## Search of crystals of two elements for a set value of minimum optical phonon frequency

This section records a search among 10 crystals of two elements for one with a minimum optical phonon frequency of 79.6 cm⁻¹, with a tolerance of 6.0 cm⁻¹. Candidates are calculated one after another with PBE using CP2K. Each candidate is listed below together with its mean atomic mass, which is already known.

| candidate | structure | mean atomic mass (u) |
|---|---|---|
| Hf2S | P6_3/mmc | 129.7 |
| Al2O3 | R3m | 20.4 |
| NiP2 | C2/c | 40.2 |
| PtMo3 | Pm-3n | 120.7 |
| HfAl | WC type | 102.7 |
| Al3Rh | P4/mmm | 46.0 |
| NbP | WC type | 61.9 |
| TiMo2 | I4/mmm | 79.9 |
| La2Sn | P6_3/mmc | 132.2 |
| TaRe | Cmmm | 183.6 |

In earlier results for crystals of two elements, a lower minimum optical phonon frequency was mostly found where the mean atomic mass was higher. This relation, limited to crystals of two elements, is used to select candidates. The first calculation, for TiMo2, yields 215.0 cm⁻¹. This is too high, so the next candidate has a higher mean atomic mass: La2Sn, with 132.2 u. It gives 56.4 cm⁻¹. Joining the last two results by a straight line gives a mean atomic mass of about 124.5 u for the target. PtMo3, with 120.7 u, is the closest of those remaining and gives 89.6 cm⁻¹. The last two results, taken on a straight line, point to a mean atomic mass of about 124.2 u. Of those still untried, Hf2S (129.7 u) lies closest, and it gives 79.5 cm⁻¹. This is the crystal sought, as its value is close enough to 79.6 cm⁻¹.